Locating a crystal of required minimum direct gap among crystals of space group P3m1 that contain oxygen

A crystal is sought among 10 crystals of space group P3m1 that contain oxygen whose minimum direct gap lies within 0.10 eV of 2.61 eV. The candidates are calculated in turn with PBE, run in VASP 6.6.1.

For each candidate, the table lists the formation energy obtained in earlier calculations.

| candidate | formation energy (eV/atom) |
|---|---|
| MgZn2GeO4 | -1.535 |
| SrLiLaZr3O9 | -3.183 |
| La5ScO9 | -3.386 |
| SrCeO3 | -3.122 |
| HfTi3O8 | -3.111 |
| SnC3O8 | -0.737 |
| LaY2AlO6 | -3.103 |
| MgSn5O6 | -1.217 |
| MgZnCd2O4 | -1.481 |
| LiYTeO | -1.877 |

For crystals of space group P3m1 that contain oxygen, earlier results suggest that a higher formation energy usually comes with a smaller minimum direct gap, so the choice follows that trend.

The calculation for MgZnCd2O4, the first candidate, gives a minimum direct gap of 0.39 eV. The value is too low. Moving to a lower formation energy, we calculate La5ScO9, whose formation energy is -3.386 eV/atom, and obtain 3.32 eV. From a linear estimate, the target corresponds to a formation energy of roughly -2.924 eV/atom. We therefore calculate LaY2AlO6, whose formation energy of -3.103 eV/atom is nearest to this, and obtain 3.08 eV. The result is above the target. The next candidate should have a higher formation energy, and LiYTeO (formation energy -1.877 eV/atom) gives 0.64 eV. After four runs, the search stops. The guiding rule, applied to the results so far, calls for a formation energy between -3.103 eV/atom and -1.877 eV/atom, and no candidate that remains untried has a formation energy in that interval. The nearest value was found for LaY2AlO6: 3.08 eV.